Calculations with PBEsol in Quantum ESPRESSO are used to determine the biaxial strain in the (001) plane at which MgO (rock salt) has a mean nearest-neighbour distance of 2.088 Å, to within 0.001 Å. No settings other than 0, +0.8, +1.6 and +2.4 % were considered in the runs.

The first run, at 0 %, gives 2.108 Å. Starting from an end setting, the search obtained a value above the target, so only settings on the opposite side remain under consideration. Of these, +0.8 % is taken next and gives 2.098 Å.

Fitting a straight line to the last two results gives an estimate of about +1.60 %. The nearest available choice is +1.6 %, where the calculation returns 2.088 Å. The value falls within the tolerance, and the search stops here, having used three runs.

Taken together, the runs described above are shown in the table that follows, in the order they were completed.

```
strain (%)  mean nearest-neighbour distance (Å)
0                                         2.108
0.8                                       2.098
1.6                                       2.088
```